To find at which biaxial strain in the (0001) plane the minimum direct gap of SiGe (R-3m) comes to 0.29 eV, within 0.01 eV, we ran calculations with optB88-vdW in CP2K. Runs are possible at -0.75, 0, +0.75 and +1.5 % and at no other setting.

The search begins at +1.5 %. The result is 0.20 eV.

The starting setting sat at the edge of what is available, and the value it produced is too low. That leaves only settings on one side. Running +0.75 % next gives 0.29 eV. That result is close enough to 0.29 eV, and the search stops.